# Selecting among crystals that contain indium by minimum direct gap

Target: a minimum direct gap of 0.981 eV, within 0.070 eV, among 13 crystals that contain indium. Each candidate is calculated with PBEsol in Quantum ESPRESSO, one after the other.

For each candidate, the formation energy is already known from earlier calculations:

| candidate | structure | formation energy (eV/atom) |
|---|---|---|
| Sc2Ga3InN6 | Pm | -0.7101 |
| ScInCd3O6 | R3m | -1.6765 |
| AlGa2In3P6 | Cm | -0.3041 |
| InAu7O4 | C2/m | 0.0343 |
| YAl4InN6 | Cm | -1.1570 |
| Sc2AlInN4 | R3m | -1.2745 |
| In2GeSnO7 | Cm | -1.6424 |
| ScIn3Cd2O8 | R-3m | -1.8557 |
| In6AsP5 | Cm | -0.2050 |
| Ga3In3WO12 | R3 | -1.8251 |
| Ba3In2O6 | I4/mmm | -2.1996 |
| Ga4InAs2P3 | Cm | -0.3178 |
| YAlInN3 | P3m1 | -0.8719 |

The choice of candidate follows a trend from earlier results for crystals that contain indium: where the formation energy is higher, the minimum direct gap is mostly smaller. Calculation of Ga3In3WO12 comes first and gives 2.383 eV. The result is too high, so the next candidate has a higher formation energy: AlGa2In3P6, with -0.3041 eV/atom. It gives 0.930 eV. The result is close enough to the target, and the search stops at this crystal.